Selecting a crystal by electron affinity from among films that contain beryllium

This workflow searches 12 films that contain beryllium for an electron affinity of 1.5 eV, accepting results within 0.1 eV. Each candidate is calculated in turn with PBEsol in VASP.

The mean nearest-neighbour distance of each candidate is known from earlier calculations and is listed below.

| candidate | crystal structure | film | mean nearest-neighbour distance (Å) |
|---|---|---|---|
| Be3HgSe2S2(11-20) | R3m | 7.3 Å | 2.157 |
| BeO(001) | P4_2/mnm | 8.1 Å | 1.578 |
| BeCd4Te3Se2(010) | Cm | 8.6 Å | 2.518 |
| Be4CdSe5(100) | I-4m2 | 7.4 Å | 2.222 |
| Zn2BeSeS2(11-20) | P3m1 | 5.6 Å | 2.191 |
| MgBeO2(11-20) | P3m1 | 13.5 Å | 1.683 |
| Mg2Be4P3N(010) | Cm | 7.0 Å | 1.987 |
| Be4CdSe2S3(11-20) | R3m | 5.4 Å | 2.110 |
| BeSiP2(11-20) | R3m | 7.2 Å | 2.145 |
| BeTe(110) | zinc blende | 6.0 Å | 2.382 |
| ZnBeCdSe3(11-20) | P3m1 | 4.0 Å | 2.295 |
| ZnBe3O4(110) | Amm2 | 5.1 Å | 1.581 |

The search draws on a trend seen in earlier results for films that contain beryllium, where a larger mean nearest-neighbour distance mostly comes with a larger electron affinity. We begin with BeTe(110), which gives 4.4 eV. As the value exceeds the target, a crystal with a smaller mean nearest-neighbour distance is chosen next. This is BeO(001), at 1.578 Å, and the result is 1.6 eV. This crystal meets the target of 1.5 eV, which concludes the search after two runs.